Searching point defects in crystals that contain scandium for a target change in volume per atom

We look for a change in volume per atom of −1.430 %, within 0.200 %, among 10 point defects in crystals that contain scandium. One crystal is calculated at a time. The method is PBE, and the program is GPAW.

For reference, the table gives the distance to the site's neighbours of all candidates. The numbers are from earlier calculations.

| candidate | crystal structure | defect | mean distance to neighbours (Å) |
|---|---|---|---|
| ScAl2InN4 | R3m | S-doped, cell of 32 atoms | 2.40 |
| ScCuSi | P-62m | In-doped, cell of 27 atoms | 2.73 |
| ScTaSi2O8 | I-4m2 | 25% Al | 1.76 |
| CuScO2 | P6_3/mmc | 25% P | 2.15 |
| ScAl3 | P4/mmm | 4.17% Ge, −1.5% biaxial strain in the (001) plane | 2.89 |
| ScAl2P3 | P-6m2 | Se-doped, cell of 24 atoms | 2.66 |
| ScTaMo4 | F-43m | 25% W | 2.66 |
| ScSnSe2I | I-4m2 | Li-doped, cell of 25 atoms | 2.99 |
| YScInN3 | Imm2 | 16.7% C, −1% biaxial strain in the (100) plane | 2.36 |
| ScAlGa2N4 | P-42m | 25% C | 2.06 |

Among point defects in crystals that contain scandium, a larger distance to the site's neighbours usually goes with a smaller change in volume per atom. The search uses this to pick the next candidate. The first crystal tried is ScAlGa2N4 with 25% C, with a change in volume per atom of 3.004 %. The result is above the target. The next candidate should have a larger distance to the site's neighbours. That is Se-doped ScAl2P3, at 2.66 Å, which gives 1.133 %. This is too high. So a crystal with a larger distance to the site's neighbours is next: Li-doped ScSnSe2I, with 2.99 Å. It gives −3.474 %. From a straight line through the last two results, the distance to the site's neighbours should be about 2.84 Å. ScAl3 with 4.17% Ge, with 2.89 Å, is the nearest one left. It gives 0.315 %. The search stops with no crystal found. To fit, a crystal would need a distance to the site's neighbours of at least 2.89 Å and at most 2.99 Å. This follows from the results of four runs and from the rule used to pick candidates. No remaining candidate has such a distance to the site's neighbours. The nearest value came from ScAl3 with 4.17% Ge, which has 0.315 %.